Among 11 crystals of space group R-3c that contain oxygen, find one with a lattice parameter a of 4.66 Å (tolerance 0.04 Å). Calculations: r2SCAN+D3(BJ)-ATM in the unnamed code, one candidate per run.

Candidates and their known mean atomic mass:

| candidate | mean atomic mass (u) |
|---|---|
| YAlO3 | 32.8 |
| MgCO3 | 16.9 |
| CaCO3 | 20.0 |
| Y2O3 | 45.2 |
| LaGaO3 | 51.3 |
| TaAgO3 | 67.4 |
| Al2O3 | 20.4 |
| SeO3 | 31.7 |
| Ga2O3 | 37.5 |
| TeO3 | 43.9 |
| LuGaO3 | 58.5 |

The choice uses a trend from earlier results for crystals of space group R-3c that contain oxygen: where the mean atomic mass is higher, the lattice parameter a is mostly larger too. The first candidate is TaAgO3, with a lattice parameter a of 5.51 Å. Above the target. A lower mean atomic mass is tried with SeO3 (31.7 u), which gives 4.63 Å. So this one matches 4.66 Å, and the search ends here.